The strain along [100] under uniaxial stress giving AlGaInN3 (Cm) a volume per atom of 12.579 Å³ (within 0.010 Å³) is sought. Each run uses PBE in VASP 6.6.1. Runs are available only at -2.4, -1.2, 0, +1.2 and +2.4 %.

Initial setting 0 %, result 12.650 Å³.

The result is too high, and stretching a crystal usually gives it more volume. That points to -2.4 %, which was run next and gives 12.513 Å³.

Estimate by straight line: -1.2 %. Next run at -1.2 %: 12.582 Å³.

The result is close enough to 12.579 Å³. Search ends.

The runs so far are listed below in chronological order.

```
strain (%)  volume per atom (Å³)
0                         12.650
-2.4                      12.513
-1.2                      12.582
```